## A search over pressure for a given density in CsPbI2Br (P4/mmm)

The question is at which pressure the density of CsPbI2Br (P4/mmm) reaches 5.841 g/cm³, to within 0.040 g/cm³. We answer it by calculation with LDA in VASP. The calculations are limited to a fixed set of settings, namely 0, 1, 2 and 4 GPa, and no values in between are available.

At 0 GPa, the starting point, the result is 5.094 g/cm³.

The value so far is too low. Since pressure raises the density, the next setting should lie on the side this indicates, and so we take 1 GPa, which gives 5.309 g/cm³.

Treating the last two runs as lying on a straight line, the target falls at about 3.5 GPa. At 4 GPa, the nearest available setting, we find 5.819 g/cm³.

This is within the tolerance, and the search is complete after three runs.